Maximum zone-centre phonon frequency without LO shift of crystals that contain hafnium: screening for a target value

Task: among 13 crystals that contain hafnium, find one with a maximum zone-centre phonon frequency without LO shift of 543 cm⁻¹ ± 20 cm⁻¹. Candidates are calculated one by one with PET-OMat-S in UPET. The table below lists the volume per atom for each candidate, as obtained in earlier calculations.

```json
[
  {"candidate": "HfWN2 (P-6)", "volume per atom (Å³)": 11.754},
  {"candidate": "LaZrHf2 (Pmm2)", "volume per atom (Å³)": 25.403},
  {"candidate": "Hf2TiVN4 (Cmmm)", "volume per atom (Å³)": 10.653},
  {"candidate": "ZrHfTi3N5 (Imm2)", "volume per atom (Å³)": 10.613},
  {"candidate": "HfVO4 (Pc)", "volume per atom (Å³)": 10.912},
  {"candidate": "HfAlCu (half-Heusler)", "volume per atom (Å³)": 17.878},
  {"candidate": "Hf7CN6 (R-3m)", "volume per atom (Å³)": 11.790},
  {"candidate": "HfTiNbN3 (P3m1)", "volume per atom (Å³)": 10.810},
  {"candidate": "HfTiCo2Si2 (P2_1/m)", "volume per atom (Å³)": 13.769},
  {"candidate": "Zr2Hf2N3 (R3m)", "volume per atom (Å³)": 13.613},
  {"candidate": "ZrHfSi2 (Pmc2_1)", "volume per atom (Å³)": 17.440},
  {"candidate": "HfV2CN2 (I4/mmm)", "volume per atom (Å³)": 10.177},
  {"candidate": "HfTiSi3Ge (Cm)", "volume per atom (Å³)": 15.829}
]
```

For crystals that contain hafnium, a larger volume per atom has mostly been found together with a lower maximum zone-centre phonon frequency without LO shift in earlier results. The next candidate was selected on this basis. For HfTiCo2Si2, taken first, the maximum zone-centre phonon frequency without LO shift is found to be 418 cm⁻¹. The value falls short of the target. A smaller volume per atom is chosen, that of ZrHfTi3N5 (10.613 Å³), giving 566 cm⁻¹. The target corresponds, by a straight line through the two latest results, to a volume per atom of about 11.103 Å³. HfVO4 is closest at 10.912 Å³. It gives 726 cm⁻¹. Departure from the rule of thumb at HfVO4: the result moved away from the target. More than the volume per atom is involved. The search is continued. Since the result is too high, Zr2Hf2N3 follows, its volume per atom being larger at 13.613 Å³. It gives 531 cm⁻¹. This crystal is the one sought, and the search ends here.